## The biaxial strain in the (001) plane at which NiCu5 (C2/m) reaches a target density

Target: a density of 9.272 g/cm³ for NiCu5 (C2/m), within 0.010 g/cm³, reached by adjusting the biaxial strain in the (001) plane. Method: PET-OMat-S, in UPET. The possible settings for a run are limited to -2.25, -1.5, -0.75 and 0 %, so the answer has to be found among these values.

Run 1 is made at 0 %. It gives 9.000 g/cm³. So far the result is too low. It is known that stretching a crystal usually lowers its density. The search therefore continues with -0.75 %, and the calculation returns 9.088 g/cm³.

A linear estimate from the last two points puts the target near -2.32 %, so the run is made at -2.25 %, the closest setting available, and gives 9.271 g/cm³. The deviation from the target is now within the tolerance. The search therefore ends after three runs.